## Crystals that contain carbon screened by mean nearest-neighbour distance

Target: a mean nearest-neighbour distance of 1.89 Å ± 0.02 Å. Candidates: 13 crystals that contain carbon. Method: LDA, SIESTA, one candidate per run.

Known mean atomic mass of the candidates:

| candidate | structure | mean atomic mass (u) |
|---|---|---|
| Ta2W2CN3 | Cm | 98 |
| Si6Ge5C | P31m | 45 |
| TaC | WC type | 96 |
| Ti4MoC2N3 | R3m | 35 |
| Sc3AlC | Pm-3m | 35 |
| MoC | P6_3/mmc | 54 |
| Si3C | Fmm2 | 24 |
| Sc3NiC4 | Immm | 30 |
| Tl4GeC2 | R3m | 131 |
| GeSn6C5 | P31m | 70 |
| SiC | P6_3mc | 20 |
| Si3Ge2Sn3C4 | P3m1 | 53 |
| SiPbC2 | P-4m2 | 65 |

Within crystals that contain carbon, the mean atomic mass and the mean nearest-neighbour distance have so far tended to rise together, those with a higher mean atomic mass mostly having a larger mean nearest-neighbour distance. This informs the selection.

1. The search starts with SiPbC2, which gives 2.00 Å.
2. Too high. Moving to a lower mean atomic mass, the search takes Si3Ge2Sn3C4, whose mean atomic mass is 53 u, and obtains 2.08 Å.
3. Against the rule of thumb, Si3Ge2Sn3C4 lies further from the target than before. The mean atomic mass evidently does not decide the matter alone, and the search goes on. Since the value lies above the target, SiC is chosen for its lower mean atomic mass of 20 u. Its result is 1.88 Å.

This crystal meets the target of 1.89 Å, which concludes the search after three runs.